Searching among crystals that contain nitrogen for a set value of effective electron mass

The goal is to find, among 10 crystals that contain nitrogen, a crystal with an effective electron mass of 0.682 mₑ. A deviation of 0.020 mₑ is accepted. The effective electron mass of each candidate is computed separately with LDA in SIESTA. The table below gives the minimum direct gap of each candidate, taken from earlier calculations.

| candidate | structure | minimum direct gap (eV) |
|---|---|---|
| YAlN2 | R-3m | 1.96 |
| GaInN2 | Cm | 0.61 |
| ScInN2 | P-3m1 | 1.06 |
| AlGa2In2N5 | R3m | 1.29 |
| YSc2InN4 | I-4m2 | 0.59 |
| Ti2N2O | Cmc2_1 | 2.17 |
| LiYNCl | R3m | 3.40 |
| ZrNCl | R-3m | 2.06 |
| ScGaN2 | P-4m2 | 2.99 |
| Ga2B2PN3 | Pmm2 | 1.41 |

Within crystals that contain nitrogen, the minimum direct gaps and effective electron masses from earlier results mostly rise together. A larger minimum direct gap thus points to a larger effective electron mass. This guides which candidate is tried next.

The first candidate is YAlN2. Its effective electron mass comes out as 0.297 mₑ.

Too low, so we move to a larger minimum direct gap. The candidate is LiYNCl, at 3.40 eV. The calculation yields 0.691 mₑ.

This crystal fulfils the target of 0.682 mₑ. The search is complete.